## A search over biaxial strain in the (100) plane for a chosen mean nearest-neighbour distance of CoNi2RuSi8 (P4mm)

For CoNi2RuSi8 (P4mm), the question was at which biaxial strain in the (100) plane its mean nearest-neighbour distance would equal 2.287 Å, to within 0.003 Å. Runs with PBEsol in VASP 6.6.1 were made to answer it. Runs were possible at -4.5, -3, -1.5 and 0 % and at no intermediate or further settings.

The search began at 0 %, which gave 2.318 Å. The result up to this point had been too high. As stretching a crystal usually moves its atoms apart, −1.5 % lay on the side that should correct this, and it gave 2.302 Å.

A straight line through the last two runs reached the target at about −2.9 %. The nearest available setting was −3 %, which gave 2.286 Å. This met the target: at −3 %, the result was 2.286 Å.